Question: which of 13 point defects in crystals that contain platinum has a change in volume per atom of -3.036 %, within 0.200 %? The change in volume per atom is calculated with r2SCAN+D3(BJ) in the unnamed plane-wave code, one candidate at a time. For each candidate, the distance to the site's neighbours from earlier calculations is as follows.

| candidate | crystal structure | defect | mean distance to neighbours (Å) |
|---|---|---|---|
| PtS2 | CdI2 type | 16.7% V | 2.4017 |
| VPt3S8 | P-3m1 | Rh-doped, cell of 36 atoms | 2.3555 |
| Pt3SnSe6S2 | P3m1 | Sb-doped, cell of 48 atoms | 2.6385 |
| HfPtTe2Se2 | P3m1 | Sb-doped, cell of 24 atoms | 2.6316 |
| Pt4Te7S | P3m1 | Br-doped, cell of 36 atoms | 2.7470 |
| PtSnSe2S2 | Imm2 | 6.25% Cl | 2.6314 |
| PtTeS | P-3m1 | Bi-doped, cell of 24 atoms | 2.7637 |
| PdPt5Se12 | C2/m | As-doped, cell of 36 atoms | 2.4732 |
| Al4CuPt | R-3m | Cd-doped, cell of 24 atoms | 2.6200 |
| TaPt3Se4S4 | P3m1 | Br-doped, cell of 36 atoms | 2.8402 |
| PtSnS4 | P-3m1 | 11.1% In, +2% biaxial strain in the (0001) plane | 2.6208 |
| TiNb2PtS8 | P3m1 | W-doped, cell of 48 atoms | 2.4411 |
| PtTeSe | P3m1 | 25% P | 2.4520 |

Trend for point defects in crystals that contain platinum from earlier results: larger distance to the site's neighbours, mostly larger change in volume per atom. The search follows this trend. The search begins with Sb-doped Pt3SnSe6S2, for which the calculated change in volume per atom is -0.594 %. This is too high, so a crystal with a smaller distance to the site's neighbours is next: PtS2 with 16.7% V, with a distance to the site's neighbours of 2.4017 Å. It gives -1.225 %. Too high. Moving to a smaller distance to the site's neighbours, Rh-doped VPt3S8 (2.3555 Å) is calculated next and gives -2.881 %. With a deviation from -3.036 % inside the tolerance, this crystal is the one sought.